Searching crystals that contain carbon for a target bulk modulus

Among 12 crystals that contain carbon, we look for one with a bulk modulus of 86 GPa ± 6 GPa. Candidates are calculated one by one with PET-MAD-S 1.6 in UPET.

From earlier calculations, the candidates have the following formation energies:

```json
[
  {"candidate": "TiWGeC (R3m)", "formation energy (eV/atom)": -0.43},
  {"candidate": "Si4Ge2SnC (Pm)", "formation energy (eV/atom)": 0.28},
  {"candidate": "VWSi2C4 (P3m1)", "formation energy (eV/atom)": 0.09},
  {"candidate": "Si6Ge2Sn3C (P3)", "formation energy (eV/atom)": 0.22},
  {"candidate": "Y6GaInC2 (Fm-3m)", "formation energy (eV/atom)": -0.68},
  {"candidate": "Nb3Al3C5 (P6_3/mmc)", "formation energy (eV/atom)": -0.44},
  {"candidate": "HfWSiC (R3m)", "formation energy (eV/atom)": -0.38},
  {"candidate": "TiTa2NbC4 (R3m)", "formation energy (eV/atom)": -0.83},
  {"candidate": "TaC (zinc blende)", "formation energy (eV/atom)": -0.24},
  {"candidate": "Ti3Ta2NbC6 (P3m1)", "formation energy (eV/atom)": -0.91},
  {"candidate": "Ta3MoC2 (P3m1)", "formation energy (eV/atom)": -0.57},
  {"candidate": "Ti2Mo2CN (Imm2)", "formation energy (eV/atom)": -0.74}
]
```

The choice follows a trend from earlier results for crystals that contain carbon: where the formation energy is higher, the bulk modulus is mostly lower.

We begin with TiWGeC. Its bulk modulus comes out as 146 GPa.

Since the value exceeds the target, we pick VWSi2C4, with a higher formation energy of 0.09 eV/atom. Its result is 228 GPa.

The result for VWSi2C4 moved away from the target, against the rule of thumb, so the formation energy is not all that counts. The search continues. Since the value exceeds the target, we pick Si4Ge2SnC, with a higher formation energy of 0.28 eV/atom. Its result is 82 GPa.

This crystal is the match, and the search concludes.